**Search over biaxial strain in the (001) plane for a target in-plane stress in Sc3Al3Ga2P8 (Cmm2)**

The aim here is to find the biaxial strain in the (001) plane at which the in-plane stress of Sc3Al3Ga2P8 (Cmm2) reaches 1.227 GPa within 0.100 GPa, using PBEsol calculations in VASP. Runs are available at -1.6, -0.8, +0.8 and +1.6 % and at no other settings, which means the setting in question can only be one of these.

Starting at -1.6 %, the calculation gives -1.387 GPa. It is known that more stretching needs more tensile stress. With the current value too low, this pointed the search toward -0.8 %, and the run there gave -0.675 GPa. A linear estimate from the last two results places the target near +1.34 %. The closest setting available is +1.6 %, where the value is 1.240 GPa. The run at +1.6 %, with 1.240 GPa, meets the target of 1.227 GPa, and the search ends after three runs.